## Finding the biaxial strain in the (0001) plane that sets the in-plane stress of Hf5NbN6 (P-3m1)

The goal is an in-plane stress of 5.0 GPa for Hf5NbN6 (P-3m1), within 0.5 GPa. We vary the biaxial strain in the (0001) plane and calculate with LDA in SIESTA. Calculations are available only at -1, -0.5, +0.5 and +1 %.

At -0.5 %, the result is -2.5 GPa. The value so far is too low. Since more stretching needs more tensile stress, the next run uses +0.5 %. It gives 2.4 GPa. A straight line through the last two runs reaches the target at about +1.03 %. The nearest available setting is +1 %. It gives 4.8 GPa. It matches the target of 5.0 GPa within the tolerance. No further runs are needed.

The table below lists all runs in the order in which they were made.

\begin{tabular}{lr}
\hline
strain (\%) & in-plane stress (GPa) \\
\hline
-0.5 & -2.5 \\
0.5 & 2.4 \\
1 & 4.8 \\
\hline
\end{tabular}